At which biaxial strain in the (010) plane does TaAu3Te2S2 (Cmm2) attain a mean nearest-neighbour distance of 2.480 Å, within 0.001 Å? r2SCAN calculations in the unnamed code address this. Within this study, simulations are restricted to -2.4, -1.6, -0.8 and 0 %.

We start at −0.8 % and obtain 2.489 Å. At this stage the result is too high. It is known that stretching a crystal usually moves its atoms apart. The search therefore moves to −1.6 %, which yields 2.485 Å. Following a straight line through the latest pair of runs points to roughly −2.60 %. The calculation at −2.4 % returns 2.480 Å. Agreement with the target of 2.480 Å is within the tolerance, which concludes the search after three runs.